The aim here is to find which of 13 crystals that contain magnesium has an effective electron mass of 0.318 mₑ within 0.009 mₑ, calculating the effective electron mass with optB88-vdW in SIESTA 5.4.2 for one candidate at a time.

The following table gathers the band gap of the candidates, taken from earlier calculations.

| candidate | band gap (eV) |
|---|---|
| Mg3Si2GeP3N3 (P31m) | 1.6 |
| MgZn5O6 (R3) | 1.3 |
| Mg4SiSnO8 (F-43m) | 2.9 |
| MgZn2CdO4 (Pm) | 0.9 |
| MgZnO2 (P-4m2) | 2.1 |
| Mg2Zn2SeS3 (Amm2) | 2.2 |
| Mg2SiGeN4 (Pc) | 3.2 |
| MgSiO3 (C2/c) | 4.6 |
| Mg2ZnO3 (P-3m1) | 3.1 |
| Mg2ZnO3 (I4/mmm) | 2.5 |
| MgZnO2 (P-6m2) | 1.3 |
| Mg5TeSe2S2 (I-4m2) | 2.0 |
| Mg2GeSnN4 (Pc) | 1.6 |

Among crystals that contain magnesium, a larger band gap has mostly gone along with a larger effective electron mass in earlier results, which served as a guide in this search.

For MgZn5O6, the first candidate, the calculated effective electron mass is 0.198 mₑ. Since the result lies below the target, the next candidate has a larger band gap. It is Mg4SiSnO8, at 2.9 eV, and it gives 0.318 mₑ. That matches 0.318 mₑ within the tolerance, so this crystal is the one being looked for.